Our goal was a maximum atomic spin moment of 1.355 μB, within 0.008 μB, for CoIr2Ru3 (P-3m1). The question was which strain along [0001] under uniaxial stress gave this, and we found out by calculation with PBEsol in GPAW. We restricted ourselves to -1.5, -0.75, 0, +0.75 and +1.5 %, because no calculations could be carried out at any other setting.

As a starting point we chose -0.75 %. The result was 1.226 μB. Too low. One run did not tell us the direction, so we made a second one at +0.75 % and got 1.312 μB. Using a linear estimate from the last two runs, we expected the target at about +1.50 %. The run at +1.5 %, the nearest available setting, gave 1.353 μB. The value lay within the tolerance, and the search was complete after three runs.

The table below lists all the runs described above, in the order in which they were made.

\begin{tabular}{lr}
\hline
strain (\%) & max. spin moment of an atom (μB) \\
\hline
-0.75 & 1.226 \\
0.75 & 1.312 \\
1.5 & 1.353 \\
\hline
\end{tabular}